For In3Sb2P (Imm2), the volume per atom depends on the strain along [100] under uniaxial stress. Runs with revPBE+D3 in SIESTA are used to find where it equals 32.169 Å³, within 0.020 Å³. Only the settings -1.5, -0.75, 0, +0.75 and +1.5 % can be computed.

A first calculation at +1.5 % gives 32.583 Å³.

At this stage the value is too high. Because stretching a crystal usually gives it more volume, the search moves to +0.75 %. The result is 32.485 Å³.

A straight line through the last two runs reaches the target at about −1.67 %. The nearest available setting is −1.5 %, and it gives 32.162 Å³.

The tolerance is satisfied. The search therefore ends.